Finding the biaxial strain in the (001) plane that gives Ge3Sn5O8 (Imm2) a set band gap

We look for the biaxial strain in the (001) plane that brings the band gap of Ge3Sn5O8 (Imm2) to 0.61 eV, to within 0.02 eV, with LDA calculations run in CP2K 2026.2. Relaxation of the structures had been done earlier, with r2SCAN+rVV10. Only 0, +0.75, +1.5 and +2.25 % are available as settings for the runs.

The first run, at 0 %, gives 0.27 eV.
Since the first run, at an extreme setting, came out too low, the search can only move in one direction. +1.5 % is next and yields 0.50 eV.
A straight line through the last two results points to roughly +2.22 %. We take +2.25 %, the nearest setting available, and get 0.60 eV.
The result is close enough to 0.61 eV, and the search ends here.